Goal: find which of 11 crystals that contain bismuth comes to a density of states near the Fermi level of 0.564 states/eV per atom, within 0.020 states/eV per atom. I ran PBEsol in Elk, one candidate after another.

For each candidate the mean atomic mass is already known and given here.

| candidate | structure | mean atomic mass (u) |
|---|---|---|
| ZnPd2Bi | Heusler | 122 |
| LiAg2Bi | Heusler | 108 |
| ScBi | rock salt | 127 |
| LiPd2Bi | Heusler | 107 |
| YBi | rock salt | 149 |
| MgAgBi | half-Heusler | 114 |
| AgPd2Bi | Heusler | 132 |
| BaPbBi2 | P4/mmm | 191 |
| NaBi3 | Cu3Au type | 162 |
| PtBi2 | CdI2 type | 204 |
| LaPbBi2 | P4/mmm | 191 |

In earlier results for crystals that contain bismuth, the density of states near the Fermi level is mostly higher when the mean atomic mass is higher. This trend guides the choice.

First candidate: BaPbBi2, with 0.664 states/eV per atom. Above the target, so I went to a lower mean atomic mass. NaBi3 (162 u) gives 0.567 states/eV per atom. This crystal fits the target within the tolerance, and I stopped the search after two runs.